The band gap of GaInO3 (R3c) as a function of strain along [0001] under uniaxial stress

The question considered here is the strain along [0001] under uniaxial stress at which GaInO3 (R3c) attains a band gap of 1.62 eV, with a tolerance of 0.01 eV. Calculations with PBE+D3, carried out in CP2K, are used to answer it. The crystal structures had been relaxed with PBEsol beforehand. Calculations are available only at 0, +1.5, +3 and +4.5 %.

The search begins at 0 %, where the result is 1.74 eV. A value that is too high at the very edge of the range leaves only one direction open. Accordingly, +1.5 % is tried next, with a result of 1.69 eV.

A linear estimate from the last two runs places the target at about +3.6 %. The run is made at +3 %, the nearest available setting, and gives 1.63 eV. The value is thus close enough to the target of 1.62 eV, and the search concludes.